Which biaxial strain in the (001) plane gives NiCuRh (I4mm) a Fermi velocity of 3.544 ×10⁵ m/s? The tolerance is 0.006 ×10⁵ m/s. Runs with rSCAN in VASP settle this. Relaxation of the structures was done separately, with PBE. Runs are available only at the following settings: -1, 0, +1 and +2 %.

Run one is at 0 %. It gives 3.575 ×10⁵ m/s. The target is lower. With one run only, the way to go is unclear. The next run is at +2 %. It gives 3.523 ×10⁵ m/s.

A linear estimate from the last two runs puts the target near +1.2 %. The run is made at +1 %, the closest setting. The result is 3.547 ×10⁵ m/s. This is close enough to the target. No further runs are needed.

The following table records each run described above, from first to last.

| strain (%) | mean Fermi velocity (×10⁵ m/s) |
|---|---|
| 0 | 3.575 |
| 2 | 3.523 |
| 1 | 3.547 |